Among 10 crystals that contain barium, one with a band gap of 4.42 eV within 0.10 eV is the goal. We compute the band gap candidate by candidate with revPBE in the unnamed plane-wave code. The following table reports the volume per atom of each candidate as known from earlier calculations.

```
candidate               volume per atom (Å³)
Ba2TaAlO6 (Fm-3m)                      13.19
BaTaAlPbO6 (F-43m)                     12.90
Ba2PbBiS6 (C2/m)                       29.55
BaZr2PbO6 (P4/mmm)                     15.15
BaHf2PbO6 (P4/mmm)                     14.93
Ba2PbBiO6 (C2/m)                       17.11
BaBe3O4 (P-62c)                        11.24
Ba4Zr2SnPbO12 (I4/mmm)                 15.54
BaZrHfPbO6 (Pmmm)                      15.04
Ba2ZrSnO6 (P4/mmm)                     15.11
```

For crystals that contain barium, earlier results link a larger volume per atom to a smaller band gap in most cases, and the search relies on this link.

For the first candidate, Ba2TaAlO6, the calculation gives 3.64 eV. Too low, so we pick a crystal with a smaller volume per atom. The choice is BaBe3O4, at 11.24 Å³, which gives 4.47 eV. This matches the target of 4.42 eV, and the search stops after two runs.